We want to find the strain along the line at right angles to a shortest lattice vector under uniaxial stress that brings the minimum direct gap of PtSe2 (single layer) to 1.455 eV, give or take 0.010 eV, using WC in FLEUR. We took structures that had already been relaxed with PBEsol. Runs can be done at 0, +1, +2 and +4 %, but not at any setting in between or beyond.

The search begins at 0 %, with a result of 1.559 eV. Starting at one end of the range gave a value above what we want. From here the search can only go one way, so we try +2 %. The result is 1.459 eV. That meets the target of 1.455 eV. The search is complete after two runs.